At what strain along [110] under uniaxial stress does the uniaxial stress of CoPt3 (Cu3Au type) reach -4.0 GPa, to within 0.4 GPa? In this example we answer that question with BEEF-vdW calculations in VASP. You cannot pick any setting you like, though. A run can be carried out at -1.5, -0.75, +0.75 and +1.5 % only.

The first run, at +0.75 %, gives 1.7 GPa. At the moment the value is too high. It helps to recall that more stretching needs more tensile stress. Following this, we choose -0.75 %, and the result is -1.9 GPa. Fitting a straight line to the last two runs puts the target at about -1.63 %. Running at the nearest available setting, -1.5 %, we obtain -4.0 GPa. The result is close enough to the target value of -4.0 GPa, so no further runs are needed.